The question is at which share of In replaced by Sc the formation energy of In2O3 (Pbcn) reaches -2.78 eV/atom, within 0.07 eV/atom. Calculations with r2SCAN in GPAW 26.7.0 provide the answer. Calculations are available only at 0, 25, 50 and 75 %, so the search is confined to these settings.

The value obtained at 0 %, the starting point, is -1.81 eV/atom. With the first run placed at one end of the range of settings and its result too high, the remaining candidates all lay on one side, and the following run, at 50 %, gave -2.79 eV/atom. This lies within the tolerance, and the search ended there.